This study searches for the biaxial strain in the (100) plane that brings the volume per atom of Si2GeO6 (C222) to 15.257 Å³, to within 0.030 Å³, using rigid-ion Morse calculations in LAMMPS 22 Jul 2025. Runs can be performed at 0, +1.2, +2.4 and +3.6 %, and at no settings in between.

The first run, at 0 %, gives 14.889 Å³.

At this point the result is too low. It is known that stretching a crystal usually gives it more volume. This points the search toward +1.2 %, where the value is 15.063 Å³.

According to a straight line through the previous two runs, the target lies at about +2.5 %. At +2.4 %, the setting closest to this, the calculation gives 15.238 Å³.

Since this falls within the tolerance, the search is finished.